Screening of films with (110) faces that contain ruthenium for a given work function

Calculations with PBEsol in VASP 6.6.1 were used to find which of 11 films with (110) faces that contain ruthenium has a work function of 4.94 eV, within 0.03 eV. We calculated one candidate at a time. The following table reports, for each candidate, the mean nearest-neighbour distance obtained in earlier calculations.

```
candidate        crystal structure                    film  mean nearest-neighbour distance (Å)
TiRu2W(110)                 P4/mmm                   6.3 Å                                2.596
NiCu3Ru(110)                  I4mm                   5.3 Å                                2.460
Al4CoPtRu2(110)             P4/mmm                  10.5 Å                                2.503
Al3CuRu(110)                  I4mm                   6.6 Å                                2.541
TiRu2Sn(110)               Heusler                   8.8 Å                                2.571
NbAlRu2(110)                P4/mmm                   4.4 Å                                2.557
Al2NiAgRu(110)                I4mm                   6.3 Å                                2.488
MgZrGaRu(110)                F-43m                   4.5 Å                                2.592
CoNi2RuSi4(110)                  –  8 Å, Co at the surface                                2.384
MgZrInRu(110)                 P4mm                   9.3 Å                                2.731
NbAlCoRu(110)                 P4mm                   6.5 Å                                2.514
```

In earlier results for films with (110) faces that contain ruthenium, crystals whose mean nearest-neighbour distance is larger mostly have a smaller work function. We rely on this trend when selecting candidates.

The first candidate was NbAlCoRu(110), with a work function of 4.64 eV.

Since the value was below the target, we chose a crystal with a smaller mean nearest-neighbour distance. The choice was NiCu3Ru(110), at 2.460 Å, which gave 4.92 eV.

It is therefore the crystal that was looked for. The search required two runs.